Screening of crystals of three elements for a target minimum direct gap

The question was which of 9 crystals of three elements would reach a minimum direct gap of 0.99 eV, to within 0.10 eV. To answer it, the minimum direct gap was calculated for one candidate after another with AM05, using Quantum ESPRESSO 7.5. Before these calculations, all structures had been relaxed with PBEsol.

For all candidates, the mean atomic mass was already available, as shown in the table.

```
candidate  structure  mean atomic mass (u)
Ga3BP4           R3m                 42.98
Cd4SeS3         P3m1                 78.10
TiGeO4        Pmn2_1                 30.75
LaCuO2          R-3m                 58.61
YAlO3           Imma                 32.78
Ga3InN4           Cm                 47.50
MgSiN2        Pna2_1                 20.10
W2MoO9          Cmmm                 50.64
AlGa5N6           Cm                 38.30
```

Earlier results for crystals of three elements showed that those with a higher mean atomic mass mostly had a smaller minimum direct gap, and this was used to guide the choice of candidates.

For the first candidate, TiGeO4, the minimum direct gap was 1.63 eV.

Because the result was too high, the search turned to a higher mean atomic mass. AlGa5N6, with a mean atomic mass of 38.30 u, gave 2.22 eV.

Contrary to the rule of thumb, the result for AlGa5N6 was further from the target. So the mean atomic mass was not all that counted, and I carried on with the search. To bring the value down, a candidate with a higher mean atomic mass was needed. The choice was W2MoO9, at 50.64 u, and its result was 1.03 eV.

Since this was close enough to 0.99 eV, this crystal was the one looked for and the search ended after three runs.